# Selection of a crystal with a target volume per atom from crystals that contain silicon

Calculations with SCAN+rVV10 in VASP are used to identify which of 11 crystals that contain silicon has a volume per atom of 10.787 Å³, within 0.500 Å³. The candidates are treated one at a time.

The following table gives the mean atomic mass of every candidate, which is known in advance.

```
candidate            mean atomic mass (u)
SiS2 (I-42d)                        30.74
GeSiC2 (P3m1)                       31.18
TiPdSi (P-62m)                      60.79
TaSi2 (Fddd)                        79.04
CoSi2 (fluorite)                    38.37
TaSi2 (P6_422)                      79.04
MgAu2SiSe3S (Cm)                    89.41
TiSi2 (Fddd)                        34.68
ScSiSe3 (P-31m)                     61.99
Al2InSi3C3N3 (P31m)                 27.59
SiTe2 (I-42d)                       94.43
```

In earlier results for crystals that contain silicon, the mean atomic mass and the volume per atom mostly rise together: a higher mean atomic mass goes with a larger volume per atom. This is used to select candidates.

The first crystal calculated is TiPdSi, with the result 14.486 Å³. The result lies above the target. Moving to a lower mean atomic mass, the next candidate is CoSi2, at 38.37 u, and it gives 12.376 Å³. This is too high, so a crystal with a lower mean atomic mass is taken next: GeSiC2, whose mean atomic mass is 31.18 u. It gives 11.062 Å³. This identifies the crystal sought, after three runs.